This page tracks a search among 11 crystals of space group C2/m. The goal is a minimum direct gap of 1.12 eV, give or take 0.03 eV. Candidates are calculated one by one with rVV10 in the unnamed plane-wave code. The table below gives the known mean atomic mass of each candidate.

| candidate | mean atomic mass (u) |
|---|---|
| TiGeTe6 | 110.8 |
| SiP | 29.5 |
| As2S3 | 49.2 |
| H4C9SN2 | 10.8 |
| GeSnBi4S8 | 91.7 |
| As2Se3 | 77.4 |
| Pt2Sn3S10 | 71.1 |
| BiS2 | 91.0 |
| InSbS | 89.5 |
| As2Te3 | 106.5 |
| AlB3N4 | 14.4 |

Earlier results for crystals of space group C2/m show a trend. Those with a higher mean atomic mass mostly have a smaller minimum direct gap. We use this to guide the choice. First up is As2Te3, with a minimum direct gap of 0.41 eV. The result is below the target. The next candidate should have a lower mean atomic mass. We take Pt2Sn3S10, whose mean atomic mass is 71.1 u, and get 1.10 eV. This crystal meets the target of 1.12 eV within the tolerance. We stop here, after two runs.